Sought: a crystal among 15 crystals of space group Pmm2 whose mean nearest-neighbour distance is 2.63 Å, within 0.03 Å. The mean nearest-neighbour distance is obtained with PBEsol in GPAW 26.7.0, for one candidate at a time. Below, the mean atomic mass, already known for every candidate, is listed.

```
candidate,mean atomic mass (u)
PdPtTeS,115.3
YCuTeO,74.0
Ni6MoSn,70.9
FeCo2Pt,92.2
HfTiMo2Si4,66.3
SiSn3O8,42.7
Ti3TaSi8,45.8
Ge5Sn7,99.5
ZrTiSn2O6,47.3
Co2Ni2AsP3,50.4
Cd7Pd,111.7
AlGaCu6,59.7
PtRhMo2,122.5
Ta3Nb3Ga2,120.1
Si3Ge3C2,40.8
```

Earlier results for crystals of space group Pmm2 show that those with a higher mean atomic mass mostly have a larger mean nearest-neighbour distance. This was used to guide the choice of candidates.

For the first candidate, Co2Ni2AsP3, a value of 2.29 Å is found. Since the value is too low, a candidate with a higher mean atomic mass is chosen. FeCo2Pt (92.2 u) gives 2.52 Å. A straight line through the last two results puts the target at a mean atomic mass of about 112.2 u. Of the remaining candidates, Cd7Pd comes closest (111.7 u), and it gives 2.91 Å. The straight line through the two latest results indicates a mean atomic mass of about 97.7 u. Among those left, Ge5Sn7, at 99.5 u, is nearest. It yields 2.65 Å. The target 2.63 Å is thereby met, so this crystal was taken as the one looked for.